The search covers 9 crystals of space group Pmm2, looking for one with a formation energy of -2.353 eV/atom, within 0.090 eV/atom. Each candidate is calculated separately with PBE in VASP. The mean atomic masses of all candidates are known from the start:

```
candidate,mean atomic mass (u)
ZrHfAlAsTe2,104.5
Zn3Pt3Sn2,127.3
HfVSiGe,82.5
ZrTiPb2O6,64.9
Ta5NbHgSn,164.6
ZrHf2TiO8,52.0
Mg3CrAu10Hg2,156.0
NiIrSi2,76.8
Ti2NbAl3Co2,48.4
```

The search is guided by earlier results for crystals of space group Pmm2, in which a higher mean atomic mass usually came with a higher formation energy.

We begin with Zn3Pt3Sn2. Its formation energy comes out as -0.289 eV/atom. Since the result is too high, the search turns to ZrHf2TiO8, whose mean atomic mass is lower at 52.0 u. Its result is -3.315 eV/atom. A straight-line estimate from the last two runs calls for a mean atomic mass of around 75.9 u. Next comes NiIrSi2, the nearest remaining candidate at 76.8 u, which gives -0.496 eV/atom. A linear estimate from the last two results points to a mean atomic mass near 60.5 u. The closest remaining candidate is ZrTiPb2O6, with 64.9 u, and its result is -2.400 eV/atom. This is the crystal the search was looking for, found after four runs.